The aim is the strain along [1-100] under uniaxial stress at which Ga2InN3 (P3m1) has a uniaxial stress of 5.35 GPa (tolerance 0.50 GPa). Runs were done with PBEsol in VASP 6.6.1. Only -2.4, -1.2, +1.2 and +2.4 % can be run, and nothing in between.

The initial calculation at −1.2 % gives −2.56 GPa. The last value is too low, and more stretching needs more tensile stress. The next setting is therefore +1.2 %, with a result of 2.54 GPa.

Fitting a line through the last two results puts the target near +2.5 %. I ran the nearest setting, +2.4 %: 5.13 GPa. That is within the tolerance of the target, so the search stops here after three runs.